Search among crystals of space group Pbca for a target maximum zone-centre phonon frequency without LO shift

Candidates are taken from 9 crystals of space group Pbca and calculated one by one with the unnamed plane-wave code at the PBEsol level, until one has a maximum zone-centre phonon frequency without LO shift within 20 cm⁻¹ of 773 cm⁻¹.

Known values of mean atomic mass for all candidates:

```json
[
  {"candidate": "TiO2", "mean atomic mass (u)": 26.62},
  {"candidate": "ZrO2", "mean atomic mass (u)": 41.07},
  {"candidate": "SiO2", "mean atomic mass (u)": 20.03},
  {"candidate": "In2O3", "mean atomic mass (u)": 55.53},
  {"candidate": "ZnAs", "mean atomic mass (u)": 70.15},
  {"candidate": "ZnSb", "mean atomic mass (u)": 93.57},
  {"candidate": "HfO2", "mean atomic mass (u)": 70.16},
  {"candidate": "GeO2", "mean atomic mass (u)": 34.88},
  {"candidate": "SnO2", "mean atomic mass (u)": 50.24}
]
```

Earlier results for crystals of space group Pbca show that those with a higher mean atomic mass mostly have a lower maximum zone-centre phonon frequency without LO shift. This guides the choice of candidates.

TiO2 is calculated first. Result: 844 cm⁻¹. The value is too high. GeO2, whose mean atomic mass is higher at 34.88 u, is calculated next and gives 814 cm⁻¹. A straight line through the last two results puts the target at a mean atomic mass of about 46.17 u. Of the candidates left, SnO2 comes nearest, at 50.24 u, and it gives 734 cm⁻¹. Linear estimate from the last two results: mean atomic mass ≈ 42.75 u. Nearest remaining candidate: ZrO2 (41.07 u), result 780 cm⁻¹. The crystal sought has been found, after four runs.